To pin down the pressure at which Ta2MoO8 (Cmm2) had a mean nearest-neighbour distance of 1.874 Å, within 0.002 Å, a series of PET-OMat-S runs was made in UPET 0.3.1. Only a fixed set of settings was available for the simulations: 0, 5, 10 and 15 GPa.

Starting at 0 GPa, the calculation returned 1.893 Å. The value so far was too high. Since pressure usually brings the atoms closer together, the next run used 5 GPa, which gave 1.885 Å. Fitting a straight line to the last two runs gave an estimate of about 11.9 GPa. The closest available setting was 10 GPa, and it yielded 1.874 Å. With that, the target of 1.874 Å was met, and the search stopped.